I searched for the strain along [1-100] under uniaxial stress at which the calculated uniaxial stress of Mg3Zn3Cd2O8 (P3m1) equals -3.02 GPa within 0.30 GPa. All runs used MACE-MPA-0 in MACE. Only a fixed set of settings could be run, namely -3, -1.5, +1.5 and +3 %.

A first run at +1.5 % resulted in 1.45 GPa.

The last result was too high, and because more stretching needs more tensile stress, the following run used -1.5 %. It returned -1.45 GPa.

A straight line through the last two runs reaches the target at about -3.1 %. The nearest available setting is -3 %, and it gave -2.92 GPa.

With this value inside the tolerance, I ended the search, having made three runs.

The complete sequence of runs is given below.

| strain (%) | uniaxial stress (GPa) |
|---|---|
| 1.5 | 1.45 |
| -1.5 | -1.45 |
| -3 | -2.92 |